The question here is at which pressure the volume per atom of CaO (rock salt) reaches 13.22 Å³, within 0.05 Å³. It is answered with LDA calculations in CP2K. Calculations for this entry are available only at 0, 4, 8 and 12 GPa.

At 8 GPa, the starting point, the calculation yields 12.50 Å³. The value so far is too low, and since pressure lowers the volume per atom, the next setting to try is 0 GPa, which gives 13.24 Å³. This meets the target of 13.22 Å³ within the tolerance, and the search is complete.